# Among crystals that contain gallium: a crystal with a target band gap

Which of 8 crystals that contain gallium has a band gap of 1.7 eV, within 0.1 eV? This is found by calculations with LDA in FLEUR MaX-R8.1, one candidate at a time. A separate method, PBE+D3(BJ), was used earlier to relax the structures. The mean atomic mass of each candidate is available beforehand. It is shown here.

| candidate | mean atomic mass (u) |
|---|---|
| GaTe (R3m) | 99 |
| Ga3InSe2S2 (P3m1) | 68 |
| GaCuCl4 (P2/m) | 46 |
| AlGaTeSe2 (R3m) | 76 |
| GaInTe2 (P-3m1) | 110 |
| GaSe (P6_3mc) | 74 |
| GaN (zinc blende) | 42 |
| GaN (P6_3mc) | 42 |

For crystals that contain gallium, earlier results indicate that a higher mean atomic mass mostly goes with a smaller band gap. The candidates are chosen with this in mind.

A first calculation is made for AlGaTeSe2. It gives 0.0 eV. This is too low. So a crystal with a lower mean atomic mass is taken next: GaN (zinc blende), with 42 u. It gives 1.7 eV. With this crystal, the search is complete after two runs.